There are 12 crystals with the half-Heusler structure that contain fluorine to choose from. The aim is a lattice parameter a of 4.844 Å, within 0.050 Å. Candidates are calculated one after the other with PET-MAD-S 1.6 in UPET. Below, the candidates appear with their known mean atomic mass.

| candidate | mean atomic mass (u) |
|---|---|
| MgHF | 15 |
| HfNF | 70 |
| TiNF | 27 |
| SrHF | 36 |
| BaHF | 52 |
| SnNF | 51 |
| CdHF | 44 |
| ZrNF | 41 |
| BaIF | 94 |
| HgHF | 74 |
| ZnHF | 28 |
| CaHF | 20 |

We draw on earlier results for crystals with the half-Heusler structure that contain fluorine. In these, a higher mean atomic mass usually comes with a larger lattice parameter a. The search is guided accordingly.

The search starts with TiNF, which gives 4.895 Å. Too high. We move to a lower mean atomic mass and select CaHF, with 20 u. There the value is 5.420 Å. Against expectation, CaHF moved away from the target. The mean atomic mass is a useful guide, but not a complete one. We proceed. Since the value lies above the target, MgHF is chosen next for its lower mean atomic mass of 15 u. It yields 4.857 Å. This crystal meets the requirement, and the search ends.